This section follows a search for the pressure at which the density of Ag6AsPS6 (R3) equals 5.240 g/cm³ within 0.010 g/cm³, using r2SCAN in VASP. We cannot choose the setting freely, because runs are possible only at 0, 0.5, 1 and 1.5 GPa.

A first calculation at 0.5 GPa yields 5.319 g/cm³. Our current result is too high. We know from physics that pressure raises the density. This points to 0 GPa as the next setting, and the calculation gives 5.238 g/cm³. With this value inside the tolerance, the search is complete after two runs.